# Locating a crystal with a set band gap among crystals that contain thallium

Of 13 crystals that contain thallium, which reaches a band gap of 0.25 eV, within 0.04 eV? Calculations with PBE in VASP answer this, one candidate at a time. The table gives the formation energy of every candidate from earlier calculations.

| candidate | formation energy (eV/atom) |
|---|---|
| MgTl2C2 (P-3m1) | 1.262 |
| La3V3Tl2C2 (P-4m2) | 0.110 |
| TlBiSe2 (R-3m) | -0.450 |
| Tl3Se2SN (Cm) | 0.090 |
| Sr2TlCuO5 (P4/mmm) | -1.600 |
| Zn3Al2GaTl3O12 (Cm) | -1.548 |
| Tl2PdCl4 (P4/mmm) | -0.863 |
| In4Tl4I3Br4Cl (I4mm) | -0.740 |
| TiTlPSe5 (C2/m) | -0.577 |
| NbTlSn2 (P6_3mc) | 0.262 |
| Tl12Br8NF (P4/m) | -0.732 |
| YTlGe (Cmcm) | -0.391 |
| Tl2Au (I4/mcm) | -0.027 |

For crystals that contain thallium, earlier results link a higher formation energy to a smaller band gap in most cases. The choice follows this rule.

1. The first candidate is Tl2PdCl4, with a band gap of 1.10 eV.
2. Too high. Next is a crystal with a higher formation energy: NbTlSn2, at 0.262 eV/atom. It gives 0.00 eV.
3. Drawing a straight line through the two most recent results points to a formation energy of roughly 0.006 eV/atom. Among the candidates left, Tl2Au lies closest, at -0.027 eV/atom, and its calculation returned 0.00 eV.
4. The value lies below the target, so YTlGe is chosen for its lower formation energy, -0.391 eV/atom. It yields 0.00 eV.
5. The result lies below the target, so In4Tl4I3Br4Cl is tried next, as its formation energy is lower (-0.740 eV/atom). It gives 1.58 eV.
6. The last two results, joined by a straight line, suggest a formation energy of about -0.446 eV/atom. The nearest candidate still available is TlBiSe2 at -0.450 eV/atom. It gives 0.24 eV.

This meets the target within the tolerance, so the search ends here with this crystal.